At which biaxial strain in the (0001) plane does the effective hole mass of GaSe (P6_3/mmc) come to 0.16 mₑ, within 0.01 mₑ? Calculations with PBE+D3(BJ) in CP2K 2026.2 are used to answer this. Calculations are available only at the following settings: -2.4, -1.2, 0 and +1.2 %.

Run 1 is made at -1.2 % and gives 0.24 mₑ. This is above the target, and a single run does not show which way to go, so a second run is made at 0 %. It gives 0.21 mₑ. A linear estimate based on the last two runs points to about +2.0 %, and the nearest available setting, +1.2 %, yields 0.16 mₑ. This is within the tolerance, and the search was stopped after three runs.